Which strain along [010] under uniaxial stress brings the mean nearest-neighbour distance of KHf2BiO6 (Pmm2) to 2.1328 Å? We accept results within 0.0010 Å. Each run is done with VASP 6.6.1 at the SCAN level. Only the settings -3, -1.5, 0, +1.5 and +3 % are available for runs.

The first run, at -1.5 %, gives 2.1186 Å. The last result is too low. The relevant physics is that stretching a crystal usually moves its atoms apart. +1.5 % lies on the side this suggests. Its result is 2.1329 Å. That is close enough to 2.1328 Å. We stop after two runs. For exactly 2.1328 Å, interpolation gives a setting of about +1.48 %.